The question is at what biaxial strain in the (0001) plane the volume per atom of MnS (R-3m) reaches 17.012 Å³, to within 0.030 Å³. It is answered by calculations with SevenNet-0 in SevenNet. For reference, the available settings are -1.6, -0.8, 0, +0.8 and +1.6 %, and no others.

We begin at 0 %, which gives 16.842 Å³.
Because stretching a crystal usually gives it more volume, and the current value is too low, +0.8 % is the setting to try next. It gives 17.011 Å³.
That is within the tolerance of the target, so the search stops here after two runs.